Here we search 12 crystals of space group P-4m2 that contain cobalt for a volume per atom of 13.94 Å³ within 0.20 Å³. We run MACE-MPA-0 calculations in MACE, one candidate after the other. We do know one thing in advance: the mean atomic mass of each candidate, listed below.

```
candidate,mean atomic mass (u)
Fe3Co2Pt7,137.6
Fe3Co2Pd7,85.9
FeCo3Cu3Mo,64.9
FeCo3Ni3Ru,63.7
Fe3Co2Ni7,58.0
Nb2Al3Co3,55.4
V2CoNiSi2,45.9
Al2Co2CuPt,71.7
ZnCoTe2,94.9
TiAl2Co2W,67.3
Mn2Co3Pd3,75.7
TiCo3Rh3Mo,78.7
```

Among crystals of space group P-4m2 that contain cobalt, a higher mean atomic mass has mostly gone with a larger volume per atom in earlier results. This tells us where to look first. For FeCo3Ni3Ru, our first candidate, the calculation gives 11.51 Å³. We fell short, so next comes TiCo3Rh3Mo, whose mean atomic mass of 78.7 u is higher. Its result is 13.21 Å³. Drawing a straight line through the two latest results, we expect the target at a mean atomic mass of about 85.1 u. We take Fe3Co2Pd7, at 85.9 u, and obtain 14.11 Å³. That is within the tolerance, so this crystal is the one we wanted.